# A crystal with a target formation energy among crystals that contain germanium

To find which of 12 crystals that contain germanium comes within 0.090 eV/atom of a formation energy of −1.630 eV/atom, I ran SevenNet-0 in SevenNet 0.13.0 for one candidate at a time.

For each candidate, the mean nearest-neighbour distance is known from previous calculations:

```
candidate          mean nearest-neighbour distance (Å)
GeSnO4 (P2)                                      1.812
TiRu2GeO8 (Immm)                                 1.943
Pd2SiGe (P2_1/m)                                 2.486
PdRuGe (P4/nmm)                                  2.474
Si4Ge6SnPb (Cm)                                  2.483
Si3Ge4Pb (Amm2)                                  2.477
ZrHf2GeO8 (Cm)                                   1.941
GeSe (rock salt)                                 2.851
MgGeO3 (R-3)                                     1.919
Hf6GeSnC6 (R3m)                                  2.200
TaCo6Ge6 (P6/mmm)                                2.455
Si3Ge8Sn6C3 (Pm)                                 2.304
```

Earlier results for crystals that contain germanium point to a rule that holds for most of them: a larger mean nearest-neighbour distance goes with a higher formation energy. The candidates were picked on that basis.

First candidate: Si4Ge6SnPb, giving 0.075 eV/atom. Since the value is too high, the next choice is TiRu2GeO8, whose mean nearest-neighbour distance is smaller at 1.943 Å. The result is −1.610 eV/atom. So this crystal is the one that was wanted, and no further candidates need to be checked.